Selecting among crystals of space group P-3m1 by density

Among 10 crystals of space group P-3m1, the task is to find one with a density of 4.819 g/cm³, within 0.080 g/cm³. The density is calculated with MACE-MPA-0+D3(BJ) in MACE 0.3.16, one candidate at a time.

The known mean atomic mass of all candidates is listed below.

```
candidate	mean atomic mass (u)
LaIn2AsO6	53.95
Mg3ZnGe2O8	29.40
LaScIn2O6	50.95
SiGeO4	27.45
TiSn4S10	56.22
ZnAl2SiO6	24.34
LaYAl2O6	37.78
Sn5Se2S8	67.20
Sr3MgNb2O9	41.13
TiSnS4	49.14
```

Among crystals of space group P-3m1, a higher mean atomic mass has mostly gone together with a higher density in earlier results, and the search uses this to choose the next candidate.

A first calculation for TiSn4S10 gives a density of 4.349 g/cm³. That is too low. A candidate with a higher mean atomic mass is needed, so Sn5Se2S8 (67.20 u) comes next and gives 4.843 g/cm³. With this result, the search for a crystal near 4.819 g/cm³ is complete.